A minimum optical phonon frequency of 205.7 cm⁻¹, to within 7.0 cm⁻¹, is the aim of a search among 13 crystals of space group R3m. Candidates are calculated one at a time with PBE in VASP. The volume per atom of each candidate is known from earlier calculations and is listed below.

```
candidate    volume per atom (Å³)
TiMoN                      12.308
SiGe                       22.118
Ti2Si3C5                   11.569
Zn4CdSe4S                  24.047
NbVCO                      10.571
Mg2Cd2Te3Se                33.579
LaCuNCl                    23.445
HfSiC2                     13.276
Al7As5P2                   22.745
LiBTe2                     23.875
Al2In3As2P3                25.251
Zn4CdTe2S3                 24.983
In5As3P2                   28.329
```

Earlier results for crystals of space group R3m show that a larger volume per atom mostly goes with a lower minimum optical phonon frequency. This is used to guide the choice. The search starts with TiMoN, giving 191.3 cm⁻¹. The result falls short of the target, and a candidate with a smaller volume per atom is therefore chosen, namely NbVCO (10.571 Å³). It yields 200.9 cm⁻¹. With this result, the search is concluded. This crystal meets the target.